Finding the biaxial strain in the (10-10) plane that gives Ga6As5P (P3m1) a chosen strain normal to the plane

Calculations in VASP 6.6.1 with PBEsol are used here. They should find the biaxial strain in the (10-10) plane at which Ga6As5P (P3m1) reaches a strain normal to the plane of 0.77 %, within 0.10 %. Each run must use one of the listed settings. These are -2.4, -1.2, +1.2 and +2.4 %.

The first run, at +1.2 %, gives -0.65 %.

Here the result is too low. It is known that a crystal that is stretched in a plane usually gets thinner across it. Following this, we try -2.4 %. It yields 1.44 %.

By a straight line through the last two points, the target lies at about -1.2 %. The run at -1.2 %, the nearest setting, gives 0.70 %.

This is within the tolerance. The search ends.

Here are the runs, in the order in which they were carried out.

```
strain (%)  normal strain (%)
1.2                     -0.65
-2.4                     1.44
-1.2                     0.70
```